## Minimum direct gap of Ga2AsP (P-4m2) as a function of shear strain between [110] and [001]

Calculations with LDA in GPAW are used to find a suitable shear strain between [110] and [001] for Ga2AsP (P-4m2). The target is a minimum direct gap of 0.96 eV. The tolerance is 0.01 eV. Only the settings 0, +0.75, +1.5 and +2.25 % are available for runs.

Run one uses 0 %. It yields 1.05 eV. The first run used the setting at one end of the range, and its value is too high. Only settings on one side of it remain. The next run uses +0.75 %. It gives 1.04 eV. More change in the same direction is needed. The next run uses +1.5 %. It yields 1.00 eV. The last two results define a straight line. This line meets the target at about +2.25 %. The next run uses the nearest setting, +2.25 %, and gives 0.96 eV. The result is close enough to the target. The search finishes after four runs.

The following table summarizes every run. Rows follow the order in which the runs were made.

<table>
<tr><th>strain (%)</th><th>minimum direct gap (eV)</th></tr>
<tr><td>0</td><td>1.05</td></tr>
<tr><td>0.75</td><td>1.04</td></tr>
<tr><td>1.5</td><td>1.00</td></tr>
<tr><td>2.25</td><td>0.96</td></tr>
</table>